Na2AgBi3S6 (C2/m): finding the biaxial strain in the (001) plane that gives the wanted strain normal to the plane

We calculate the strain normal to the plane of Na2AgBi3S6 (C2/m) with PET-MAD-S 1.6 in UPET 0.3.1 at several values of the biaxial strain in the (001) plane, and stop when it reaches -1.09 % within 0.10 %. At present the workflow accepts just the settings -1, -0.5, +0.5 and +1 %.

The first run, at -1 %, gives 0.93 %. The current value is too high, and a crystal that is stretched in a plane usually gets thinner across it. The next run therefore uses +0.5 % and returns -0.56 %. The last two runs define a straight line that meets the target at roughly +1.03 %. We take +1 %, the nearest available setting, and obtain -1.14 %. This lies within the tolerance, and the search closes after three runs.